At which biaxial strain in the (0001) plane does the minimum direct gap of GaBP2 (P3m1) equal 1.259 eV, within 0.010 eV? The question is answered by PBE+D3(BJ) calculations in GPAW with local orbitals. These calculations used structures relaxed in advance with PBEsol. No settings other than -1.6, -0.8, 0, +0.8 and +1.6 % are accessible to calculation.

At 0 %, the first run yields 1.134 eV. Since the value is too low and its dependence on the setting is not yet known, a further run is made at +0.8 %. It gives 1.054 eV. A linear estimate from the last two runs places the target near −1.25 %. The closest available setting is −1.6 %, which gives 1.257 eV. This satisfies the tolerance. In total the search comprised three runs.